# Selecting from crystals of space group P31m by volume per atom

We searched 10 crystals of space group P31m for one with a volume per atom of 12.74 Å³, to within 0.50 Å³. Candidates were calculated one after the other with MACE-MPA-0 in MACE 0.3.16.

For all candidates, the mean atomic mass is already known. The values are given in the following table.

\begin{tabular}{lr}
\hline
candidate & mean atomic mass (u) \\
\hline
Zn2Be3CdTe3Se3 & 74.2 \\
CaZn5O6 & 38.6 \\
Eu3Zn6As5P & 83.6 \\
In6P5N & 71.5 \\
In6Sb5N & 109.3 \\
In6As5N & 89.8 \\
AlGa2B3P3N3 & 27.8 \\
Cd5CuO6 & 60.1 \\
NiBi2 & 158.9 \\
HfAlN & 73.2 \\
\hline
\end{tabular}

Among crystals of space group P31m, a higher mean atomic mass mostly goes with a larger volume per atom, according to earlier results. This guides which candidate to try next.

The first candidate is Eu3Zn6As5P, whose volume per atom comes out as 21.72 Å³. Too high a value calls for a lower mean atomic mass. The next candidate is CaZn5O6, at 38.6 u, and it gives 13.18 Å³. This crystal is the one we were looking for, and the search ends here.